# Target defect formation energy: a search among boron interstitials

The task is to find a crystal with a defect formation energy of 2.951 eV, within 0.100 eV, among 13 boron interstitials. Calculations run one by one with MACE-MPA-0 in MACE 0.3.16.

For each candidate, the maximum shift of a host atom is already known from earlier calculations. The values are:

| candidate | crystal structure | defect | max. shift of a host atom (Å) |
|---|---|---|---|
| Sc2AlSi2 | P4/mbm | B interstitial, cell of 31 atoms | 0.11 |
| Nb2C | Pnma | B interstitial, cell of 25 atoms | 0.07 |
| LaB6 | Pm-3m | B interstitial, cell of 29 atoms | 0.75 |
| Al4NiPt3 | R3 | B interstitial, −0.5% biaxial strain in the (0001) plane, cell of 33 atoms | 0.28 |
| ZrHf3CN3 | Pmm2 | B interstitial, cell of 33 atoms | 1.45 |
| TiZn2Ni2Au | P4mm | B interstitial, cell of 25 atoms | 0.34 |
| K3Ta2NbB2O12 | Amm2 | B interstitial, cell of 41 atoms | 0.84 |
| HfNbCN | R3m | B interstitial, cell of 29 atoms | 0.47 |
| Ba3N | P6_3/mcm | B interstitial, cell of 25 atoms | 0.64 |
| GaIn2B3P3N3 | P31m | B interstitial, cell of 37 atoms | 0.72 |
| ZrTiN2 | R-3m | B interstitial, cell of 33 atoms | 1.29 |
| HfC | rock salt | B interstitial, cell of 33 atoms | 0.23 |
| TiSi2 | Fddd | B interstitial, cell of 37 atoms | 0.28 |

Among boron interstitials, a larger maximum shift of a host atom mostly goes with a higher defect formation energy. This is known from earlier results. The search uses it to pick candidates.

The B interstitial in TiSi2 is calculated first. It gives 0.653 eV. The value is too low, so the search moves to a larger maximum shift of a host atom. The B interstitial in K3Ta2NbB2O12 has 0.84 Å, and its result is 3.017 eV. This is the crystal that was looked for. The search ends here.